The band gap of crystals of space group P1 and a search for a target value

We have 11 crystals of space group P1 to choose from. We want one with a band gap of 4.932 eV, give or take 0.200 eV. Each candidate is calculated in turn with r2SCAN in the unnamed code. The geometry of each crystal was relaxed earlier, using PBEsol. The mean atomic mass is already known for every candidate. Here it is:

| candidate | mean atomic mass (u) |
|---|---|
| Al2Ga3InAs4P2 | 61.6 |
| CoCuAgRh | 83.3 |
| Si8Ge3Sn | 46.8 |
| Ge2SeS3 | 53.4 |
| MgHf2CdFe4Re4 | 121.8 |
| LuScSiGeO7 | 39.3 |
| Ni4BiAs3P4 | 66.0 |
| Mg4Si2GeSnN8 | 28.5 |
| LaYSiGeO7 | 40.0 |
| Zn10TeSe3S6 | 60.5 |
| Ge6Se7S5 | 63.8 |

Among crystals of space group P1, a higher mean atomic mass mostly goes with a smaller band gap, according to earlier results. That helps us pick the next candidate. We start with Al2Ga3InAs4P2. The result is 1.546 eV. We are below the target. So we look for a lower mean atomic mass. LuScSiGeO7, at 39.3 u, gives 5.224 eV. From the last two results, a straight line points to a mean atomic mass of roughly 41.1 u. We take LaYSiGeO7, with 40.0 u, as the closest. It gives 5.022 eV. This is the crystal we were looking for.